Pressure as a control on the density of Nb5Mn5Si6 (P31m)

Using PBE in the unnamed plane-wave code, we look for the pressure that brings the density of Nb5Mn5Si6 (P31m) to 6.80 g/cm³, within 0.01 g/cm³. The answer has to come from a fixed set of settings, because runs are possible only at 0, 2, 4 and 6 GPa.

We begin at 0 GPa, which gives 6.56 g/cm³. The last value is too low, and pressure raises the density. So we step to 2 GPa, where the calculation returns 6.65 g/cm³.

The last two runs, joined by a straight line, put the target at about 5.3 GPa. We take 6 GPa as the nearest setting and find 6.80 g/cm³. That value lies close enough to the target, 6.80 g/cm³, and we stop after three runs.